## Which pressure gives ZnHgS2 (P6_3mc) the wanted lattice parameter a

The question is at which pressure the lattice parameter a of ZnHgS2 (P6_3mc) reaches 4.02 Å, within 0.01 Å. I answered it with PBE calculations in Quantum ESPRESSO. The setup allows runs at 0, 1.5, 3 and 4.5 GPa and at no other settings.

Run one, at 1.5 GPa: 3.99 Å. The value so far is too low. Since pressure usually shortens the lattice parameters, the next run was 0 GPa, which gave 4.02 Å. That is within the tolerance of the target, so the search ends here.